### Among crystals of space group Fd-3m: a crystal with a target bulk modulus

The search is among 10 crystals of space group Fd-3m. The target is a bulk modulus of 90 GPa, within 4 GPa. Calculations are made singly, with PET-MAD-S 1.6 in UPET 0.3.1. Earlier work provides volume per atom for each candidate, as listed in the following table.

<table>
<tr><th>candidate</th><th>volume per atom (Å³)</th></tr>
<tr><td>V2Pb2O7</td><td>12.216</td></tr>
<tr><td>TiO2</td><td>24.156</td></tr>
<tr><td>Ga3Te4</td><td>29.009</td></tr>
<tr><td>GeO2</td><td>20.620</td></tr>
<tr><td>SnO2</td><td>28.402</td></tr>
<tr><td>ZrHfH4</td><td>8.994</td></tr>
<tr><td>LiCd</td><td>18.535</td></tr>
<tr><td>TaNbC2</td><td>11.217</td></tr>
<tr><td>SiO2</td><td>16.895</td></tr>
<tr><td>Pb2SeS</td><td>28.130</td></tr>
</table>

For crystals of space group Fd-3m, earlier results indicate that a larger volume per atom mostly goes with a lower bulk modulus. The candidates are chosen with this in mind.

A first calculation is made for ZrHfH4. It gives 105 GPa.

Too high a value is found. Next comes TaNbC2, whose volume per atom is larger, at 11.217 Å³. The result is 230 GPa.

The result for TaNbC2 does not follow the rule of thumb. It is further from the target. More than the volume per atom must matter. The search continues. A value above the target calls for a crystal with a larger volume per atom. The choice falls on Ga3Te4 (29.009 Å³), which yields 46 GPa.

A linear estimate points to a volume per atom of about 24.754 Å³. Among the remaining crystals, TiO2 is closest (24.156 Å³). For it, 89 GPa is found.

This crystal is accordingly the one looked for, and no further crystals are examined.